Search over biaxial strain in the (001) plane for a target density in HfO2 (rutile)

The question for this part of the work was at what biaxial strain in the (001) plane the density of HfO2 (rutile) comes to 9.23 g/cm³, within 0.02 g/cm³. We answered it with PET-MAD-S 1.6+D3(BJ) calculations in UPET 0.3.1. Only the settings -2, -1, 0, +1 and +2 % were available for runs, and no values between them have been computed.

A first run at +2 % yielded 9.11 g/cm³.

The value obtained so far was too low, and since stretching a crystal usually lowers its density, the search moved to +1 %, which gave 9.23 g/cm³. This lies within the tolerance, so the search ended here after two runs.